We screen 14 crystals that contain oxygen for a band gap of 3.983 eV, within 0.200 eV, calculating one candidate after another with PBE in CP2K.

The mean nearest-neighbour distance of each candidate is known from earlier calculations:

| candidate | mean nearest-neighbour distance (Å) |
|---|---|
| CdTiO3 (R-3) | 1.964 |
| LiNiO2 (R-3m) | 2.014 |
| SnSiO4 (I4_1md) | 1.827 |
| ZrHfZn2O6 (P4/mmm) | 2.174 |
| Si2GeCO8 (P3) | 1.536 |
| TiGeN2O (Cc) | 1.818 |
| SiGeSn2O8 (C2) | 1.755 |
| LaAlO3 (C2/m) | 1.999 |
| SiGeO4 (P2) | 1.673 |
| ZrSnO4 (P-4m2) | 2.069 |
| Ba2NbBiO6 (P4/mmm) | 2.282 |
| BaReO3 (cubic perovskite) | 2.193 |
| AuPO2 (R-3m) | 2.100 |
| BaCrO3 (cubic perovskite) | 2.148 |

Among crystals that contain oxygen, a larger mean nearest-neighbour distance has mostly gone with a smaller band gap in earlier results. The search uses this as a guide.

1. The band gap of BaCrO3, the first candidate, comes out as 0.000 eV.
2. The result is too low. Next is Si2GeCO8, whose mean nearest-neighbour distance is smaller (1.536 Å), giving 3.889 eV.

With the target of 3.983 eV met within tolerance, this crystal ends the search. In total, two runs were made.